### Screening crystals with the wurtzite structure for a target lattice parameter c

I want to find which of the 10 crystals with the wurtzite structure reaches a lattice parameter c of 6.49 Å, within 0.07 Å. To answer this I calculate one candidate at a time with optB86b-vdW in VASP 6.6.1.

The mean atomic mass of each candidate is known in advance, as listed here.

| candidate | mean atomic mass (u) |
|---|---|
| HgS | 116.33 |
| ZnO | 40.69 |
| MgO | 20.15 |
| CdSe | 95.69 |
| SiC | 20.05 |
| SiGe | 50.36 |
| TaN | 97.48 |
| AlAs | 50.95 |
| CdS | 72.23 |
| ZnS | 48.72 |

I picked the candidate using earlier results for crystals with the wurtzite structure, where the lattice parameter c is mostly larger when the mean atomic mass is higher.

Starting with ZnS, I obtain a lattice parameter c of 6.27 Å. Below the target, so next comes SiGe, whose mean atomic mass is higher at 50.36 u. It gives 6.52 Å. SiGe meets the target with 6.52 Å, after two runs.